For ZnS (zinc blende), the biaxial strain in the (001) plane is sought at which the volume per atom comes to 18.659 Å³ (within 0.040 Å³). Calculations with PBEsol in Quantum ESPRESSO 7.5 were used for this. Runs can only be performed at the following settings: -3, -1.5, 0, +1.5 and +3 %.

The first run, at +3 %, gives 19.549 Å³. The value so far is too high. Since stretching a crystal usually gives it more volume, the next run uses 0 %, which gives 19.150 Å³. The linear estimate based on the last two points is about -3.7 %. Since -3 % is the nearest setting that can be used, it was run next and yields 18.669 Å³. With this, the tolerance is satisfied and the search was stopped.